## How we set the elastic constant C13 of AlAgS2 (P3m1) by changing the strain along [0001] under uniaxial stress

What we set out to find was the strain along [0001] under uniaxial stress that brought the elastic constant C13 of AlAgS2 (P3m1) to 62.2 GPa within 0.5 GPa, using PBEsol calculations in Quantum ESPRESSO. Only the settings -0.75, 0, +0.75 and +1.5 % are admissible for the calculations.

To begin with we ran at 0 %, and the result was 58.5 GPa.

Since the result was too low and one run said nothing about the direction, the next run went at +0.75 %. It came out at 55.0 GPa.

The linear estimate from the last two runs put the target at about −0.79 %, so we went to −0.75 %, the nearest available setting. That gave 62.1 GPa.

So we had hit the target within the tolerance and stopped.

Here are all the runs we just went through, in the order we did them.

| strain (%) | C13 (GPa) |
|---|---|
| 0 | 58.5 |
| 0.75 | 55.0 |
| −0.75 | 62.1 |